A crystal with a longitudinal speed of sound of 5.558 km/s (tolerance 0.200 km/s) is sought among 15 crystals of three elements. Each candidate is calculated in turn, using MACE-MPA-0 in MACE 0.3.16. From earlier calculations, the volume per atom is available for every candidate. These values are tabulated below.

```
candidate	structure	volume per atom (Å³)
Mg3ZnO4	Pm-3m	9.8
HgCdTe2	P4/mmm	29.4
Ti3PtSi4	Amm2	14.3
MnFe2Co	Imma	11.6
AlInAs2	P-4m2	26.3
V3FeSi4	R3	12.6
SrMgO4	P2_1/c	12.5
SiAs2O7	P2_1/c	11.3
MgHf2O5	Cmcm	13.6
MgAlAu	half-Heusler	20.2
In3Ag3Sb2	Pmm2	26.6
HfVSe4	Pc	21.4
HfPtGe	half-Heusler	19.6
Sc5GaN6	P-3m1	11.2
ScGaO3	C2/c	13.1
```

Among crystals of three elements, earlier results indicate that a larger volume per atom mostly goes with a lower longitudinal speed of sound. The choice of candidates was guided by this.

1. Starting with Sc5GaN6, a longitudinal speed of sound of 9.020 km/s is obtained.
2. This is too high, so a crystal with a larger volume per atom is taken next: HfVSe4, with 21.4 Å³. It gives 3.207 km/s.
3. A straight line through the last two results puts the target at a volume per atom of about 17.3 Å³. Of those left, HfPtGe comes nearest (19.6 Å³) and gives 4.301 km/s.
4. To raise the value, Ti3PtSi4 is calculated (volume per atom 14.3 Å³, smaller): 5.364 km/s.

This result meets the target of 5.558 km/s, so the crystal sought has been found, after four runs.